We ask which of 15 crystals that contain niobium has a mean nearest-neighbour distance of 2.661 Å, within 0.040 Å. The mean nearest-neighbour distance is calculated with MACE-MPA-0 in MACE, one candidate at a time. Each candidate's mean atomic mass, known beforehand, appears in the table below.

<table>
<tr><th>candidate</th><th>mean atomic mass (u)</th></tr>
<tr><td>NbAs2 (C2/m)</td><td>81</td></tr>
<tr><td>NbRh (NiAs type)</td><td>98</td></tr>
<tr><td>BaCaTiNbO6 (Pmmm)</td><td>41</td></tr>
<tr><td>NbW4C5 (P-6m2)</td><td>89</td></tr>
<tr><td>HfNbVN3 (I4mm)</td><td>61</td></tr>
<tr><td>TaNb2N3 (Amm2)</td><td>68</td></tr>
<tr><td>LaNbO4 (P-4m2)</td><td>49</td></tr>
<tr><td>LuNbSi2O8 (I-4m2)</td><td>38</td></tr>
<tr><td>BaSrScNbO6 (P4/nmm)</td><td>46</td></tr>
<tr><td>BaNbAsO6 (P312)</td><td>45</td></tr>
<tr><td>NbReGe4 (C2/m)</td><td>95</td></tr>
<tr><td>ZrTaNbRu3 (P4mm)</td><td>111</td></tr>
<tr><td>TaNbO5 (Cmcm)</td><td>51</td></tr>
<tr><td>Na3NbO8 (I-42m)</td><td>24</td></tr>
<tr><td>NbBiO4 (Cmmm)</td><td>61</td></tr>
</table>

The choice of candidates is guided by earlier results for crystals that contain niobium, in which a higher mean atomic mass usually came with a larger mean nearest-neighbour distance.

Starting with BaNbAsO6, we obtain a mean nearest-neighbour distance of 1.987 Å.

As the value is too low, the next candidate should have a higher mean atomic mass. For NbRh, with 98 u, the calculation gives 2.648 Å.

This crystal is therefore the one being looked for, and the search stops.